Locating the pressure that yields a desired volume per atom for NaNO2 (Imm2)

The aim is a volume per atom of 10.584 Å³ (tolerance 0.100 Å³) for NaNO2 (Imm2), to be reached by varying the pressure. Calculations use PBEsol in VASP. No setting other than 0, 2.5, 5 and 10 GPa can be sampled.

At 0 GPa, the initial calculation yields 13.264 Å³. The value obtained so far is too high. It is known that pressure lowers the volume per atom, so the search moves to 5 GPa and obtains 11.530 Å³. A straight line through the last two runs reaches the target at about 7.7 GPa. The nearest available setting, 10 GPa, gives 10.580 Å³. This value falls inside the tolerance, which concludes the search.

The table below summarizes every run in chronological order.

| pressure (GPa) | volume per atom (Å³) |
|---|---|
| 0 | 13.264 |
| 5 | 11.530 |
| 10 | 10.580 |